# Setting the in-plane stress of ZrBeSi (P6_3/mmc) by adjusting the biaxial strain in the (10-10) plane

The in-plane stress of ZrBeSi (P6_3/mmc) should come to -2.4 GPa, within 0.5 GPa. Runs with r2SCAN in VASP search for the biaxial strain in the (10-10) plane that gives it. Settings are limited to -1.5, -0.75, +0.75 and +1.5 %.

The first run, at +1.5 %, gives 4.5 GPa. The value so far is too high. Since more stretching needs more tensile stress, the next run uses -0.75 %, which gives -2.4 GPa. This meets the target of -2.4 GPa within tolerance, and no further runs are needed.